For NbSi2B (R3m), the question is which biaxial strain in the (0001) plane gives a density of 4.783 g/cm³ within 0.010 g/cm³. It is answered with PBEsol calculations, run in GPAW 26.7.0. The choice is limited to -1.5, 0, +1.5 and +3 %, since these are the only settings at which runs can be made.

The search starts at 0 %, with a result of 4.870 g/cm³. Here the value is too high, and stretching a crystal usually lowers its density. This points to +3 % as the next setting, which yields 4.701 g/cm³. Following a straight line through the last two runs, the target lies near +1.5 %. The next run uses +1.5 %, the nearest setting, and gives 4.777 g/cm³. This meets the target of 4.783 g/cm³ within the tolerance, and no further runs are needed.